At which pressure does the lattice parameter a of LiI (rock salt) reach 5.8979 Å, within 0.0200 Å? PBE calculations in Quantum ESPRESSO 7.5 are used to find out. Runs are restricted to 0, 1.5, 3 and 6 GPa, with no intermediate settings possible.

A first calculation at 0 GPa returns 6.0202 Å. The value so far is too high. Since pressure usually shortens the lattice parameters, the next run uses 1.5 GPa, which gives 5.8901 Å. This is within the tolerance, so the search ends after two runs. Exactly 5.8979 Å would lie at about 1.41 GPa, interpolated between the runs.